Tuning the mean nearest-neighbour distance of Ga2In2SbAs3 (Cm) by biaxial strain in the (001) plane

The target was a mean nearest-neighbour distance of 2.5166 Å for Ga2In2SbAs3 (Cm), with a tolerance of 0.0020 Å, and the setting to find was the biaxial strain in the (001) plane. All runs used PET-OMAD-S in UPET 0.3.1. Only the settings -4.5, -3, -1.5 and 0 % were available for runs, so I could not check anything in between.

My first run was at 0 %. It gave 2.5318 Å. With the result too high, I used the fact that stretching a crystal usually moves its atoms apart to pick the side of the next step. −1.5 % gave 2.5159 Å. With that run inside the tolerance, the search was complete after two runs. Between the runs, an interpolation put the exact value of 2.5166 Å at around −1.43 %.